### Matching a target substitution energy across silver-doped crystals that contain silicon

This search asks which of 11 silver-doped crystals that contain silicon has a substitution energy of 3.418 eV, within 0.100 eV. We calculate the substitution energy with PET-OMat-S in UPET 0.3.1, one candidate at a time. The following table lists the change in volume per atom for each candidate, taken from earlier calculations.

\begin{tabular}{lrrr}
\hline
candidate & crystal structure & defect & change in volume (\%) \\
\hline
SiGe3O8 & Cmmm & Ag-doped, cell of 48 atoms & 3.416 \\
Pt2Si & I4/mmm & Ag-doped, cell of 24 atoms & 0.839 \\
ScAuSi & P-6m2 & Ag-doped, cell of 24 atoms & 0.133 \\
CoNi3Si8 & Pm-3m & Ag-doped, cell of 24 atoms & 4.183 \\
TiVSiGe & Pmm2 & Ag-doped, cell of 32 atoms & 0.629 \\
HfNi2Si2 & I4/mmm & Ag-doped, cell of 25 atoms & 2.510 \\
CoNiSi4 & R-3m & Ag-doped, cell of 24 atoms & 4.620 \\
NiPtSi2 & P4mm & Ag-doped, cell of 32 atoms & 0.596 \\
NiSi2 & fluorite & Ag-doped, cell of 24 atoms & 1.279 \\
TiReSi & P-62m & Ag-doped, cell of 27 atoms & 1.022 \\
Co3NiSi8 & Pm-3m & Ag-doped, cell of 48 atoms & 2.006 \\
\hline
\end{tabular}

Among silver-doped crystals that contain silicon, a larger change in volume per atom mostly goes with a higher substitution energy, according to earlier results. The search uses this to pick candidates. First, we calculate Ag-doped CoNi3Si8 and obtain 3.187 eV. That is too low, so the next candidate has a larger change in volume per atom: Ag-doped CoNiSi4, at 4.620 %. It gives 3.436 eV. The result falls within the tolerance of the target, so this crystal is the one sought, found after two runs.